## Search over thickness of a film with (11-20) faces for a prescribed mean nearest-neighbour distance in BN (wurtzite)

The aim is to find the thickness of a film with (11-20) faces at which the mean nearest-neighbour distance of BN (wurtzite) equals 1.4738 Å to within 0.0030 Å. Calculations were performed with SevenNet-0 in SevenNet 0.13.0. Calculations are available only at 5.1, 7.6, 10.2 and 12.7 Å.

At 12.7 Å, the first calculation yields 1.5266 Å. A value that is too high at the very end of the range leaves only the settings on one side to be tried, and the search accordingly moved to 10.2 Å, where the result was 1.5169 Å. Moving on in the same direction to 5.1 Å gives 1.4753 Å. With this result inside the tolerance, the search is complete. It required three runs.